**Finding the biaxial strain in the (0001) plane at which ZnS (P6_3mc) reaches a target volume per atom**

At which biaxial strain in the (0001) plane does the volume per atom of ZnS (P6_3mc) come to 19.92 Å³, within 0.03 Å³? This is determined with PBE in GPAW 26.7.0. Runs exist for -2.25, -1.5, -0.75 and 0 % and for no other setting.

Starting at 0 %, the result is 20.13 Å³.
The result is too high. It is known that stretching a crystal usually gives it more volume, which points to -0.75 %. The run at -0.75 % gives 19.92 Å³.
This lies within tolerance, so the search stops after two runs.